# Finding the strain along [010] under uniaxial stress at which Zn5Hg3S8 (Pm) reaches a target volume per atom

The aim of this numerical experiment is to find the strain along [010] under uniaxial stress at which the volume per atom of Zn5Hg3S8 (Pm) reaches 20.916 Å³, within 0.010 Å³, using LDA calculations in VASP. Runs are available at 0, +1, +2 and +3 % and at no other setting.

Starting at 0 %, we obtain 20.779 Å³. As the current result is too low and stretching a crystal usually gives it more volume, the search continues on the side this indicates, with +1 %. That run gives 20.848 Å³.

From a straight line through the last two points, the target should lie at about +2.0 %. The closest setting that can be used is +2 %, which yields 20.915 Å³. Since this falls inside the tolerance, the search ends, after three runs in total.

The complete sequence of runs, from the first to the last, is given in the following table.

```
strain (%)  volume per atom (Å³)
0                         20.779
1                         20.848
2                         20.915
```